We want the pressure at which BaHfAl2O6 (P4/mmm) has a volume per atom of 10.27 Å³, give or take 0.02 Å³, and find it with r2SCAN in VASP. Any answer must be taken from the settings that can actually be run, which are 0, 2.5, 5 and 7.5 GPa.

A first calculation at 0 GPa yields 10.38 Å³. The current value is too high. It is known that pressure lowers the volume per atom, so 5 GPa is the sensible next step. The run at 5 GPa gives 10.14 Å³. A linear estimate from the last two runs gives about 2.3 GPa. The nearest setting we can use is 2.5 GPa, and it yields 10.26 Å³. The result lies within the tolerance, which ends the search after three runs.